### Screening crystals that contain aluminium by maximum zone-centre phonon frequency without LO shift

Sought is a crystal among 9 crystals that contain aluminium whose maximum zone-centre phonon frequency without LO shift lies within 10 cm⁻¹ of 286 cm⁻¹. Calculations use MACE-MPA-0 in MACE, one candidate after another.

The mean atomic mass of each candidate is already known:

```
candidate	structure	mean atomic mass (u)
Sc2Al2InN5	R-3m	33
Al3B2Sb4As	Imm2	66
Al3Mo	I4/mmm	44
Ca2AlAgTe4	I-42m	91
Al7Ni3	Im-3m	36
Mn3Al5Ag2	P4/mmm	52
BaAl2Ga2	Imm2	66
NbAl5Co4	P4/mmm	46
AlGa4N5	C2/m	38
```

Guide for the choice: in earlier results for crystals that contain aluminium, the maximum zone-centre phonon frequency without LO shift is mostly lower where the mean atomic mass is higher. The first candidate is Ca2AlAgTe4, with a maximum zone-centre phonon frequency without LO shift of 260 cm⁻¹. Below the target: a lower mean atomic mass is needed, and BaAl2Ga2, at 66 u, gives 276 cm⁻¹. Match found. The search is complete after two runs.